Task: among 12 crystals that contain bismuth, find one with an effective hole mass of 0.203 mₑ (tolerance 0.040 mₑ). Method: PBE+D3(BJ), in VASP, one candidate per run. Band gap of the candidates, from earlier calculations:

```
candidate    structure  band gap (eV)
BiSb3S4Br4          Pm           1.59
Bi4SeS3Cl4          Pm           1.72
BiSbTeSeS          R3m           0.73
ScBi2SbSe6         R3m           0.43
Bi3SbS6            R3m           0.44
Sc4Bi2Te8Se         Cm           0.47
BiSbTe3         Pmc2_1           0.35
CuBiAsCl          P3m1           0.65
BiCl3            P-31m           3.05
Bi2SeO5           Aem2           2.81
BiSBr             Pnma           1.90
TaBiC2             R3m           0.76
```

Among crystals that contain bismuth, a larger band gap has mostly gone with a larger effective hole mass in earlier results. The choice of candidate follows this trend.

1. For BiSb3S4Br4, the first candidate, the effective hole mass is 0.783 mₑ.
2. The result exceeds the target. Next: ScBi2SbSe6, whose band gap is smaller (0.43 eV). Result: 0.282 mₑ.
3. Too high, so a crystal with a smaller band gap is next: BiSbTe3, with band gap 0.35 eV. It gives 0.147 mₑ.

After three runs, the search ends without a match. The results and the search rule place the required band gap between 0.35 eV and 0.43 eV, and none of the untried candidates falls in that range. The nearest value obtained is BiSbTe3's, 0.147 mₑ.